This section describes a search among 9 films that contain magnesium for an ionisation energy of 5.9 eV, with a tolerance of 0.1 eV. Calculations are performed with LDA in VASP 6.6.1, one candidate at a time. The crystal structures used here had been relaxed beforehand with HSE06.

Below, each candidate is listed with its band gap from earlier calculations.

```
candidate        crystal structure    film  band gap (eV)
MgF2(110)                   rutile  16.4 Å          5.816
Sr2MgSb2(110)               Cmc2_1   9.2 Å          0.735
Mg3BN3(110)                 P4/mmm   4.4 Å          0.989
SrMg2As2(10-11)              P-3m1  16.9 Å          1.310
Mg2ZnSe2S(100)              Cmc2_1  18.5 Å          2.343
Mg2AlAgS4(100)               I-42m  14.2 Å          1.345
MgZnSe2(110)                 I-42d   8.2 Å          2.192
MgTe(11-20)              NiAs type   8.4 Å          1.696
Mg2CdSeS2(010)              Cmc2_1  10.7 Å          2.225
```

The choice of candidates is guided by earlier results for films that contain magnesium, in which a larger band gap mostly goes with a higher ionisation energy.

For Mg2CdSeS2(010), the first candidate, the calculated ionisation energy is 6.3 eV. A smaller band gap is sought in the next candidate because the last result lies above the target. This leads to MgTe(11-20), with 1.696 eV, which gives 6.0 eV. The search ends here, since this crystal reaches the target of 5.9 eV within the tolerance after two runs.